## The share of Te replaced by Se at which PbTe (rock salt) reaches a given volume per atom

The target is a volume per atom of 30.97 Å³ for PbTe (rock salt), within 0.20 Å³. The setting to vary is the share of Te replaced by Se. Each run uses PBEsol in VASP. The available settings are 0, 25, 50, 75 and 100 %, and no others.

We begin at 100 % and get 28.46 Å³. The first value was too low, and it came from an end setting. Only one direction is open. The next run uses 50 % and gives 30.99 Å³. This is within the tolerance of the target value. We stop here after two runs.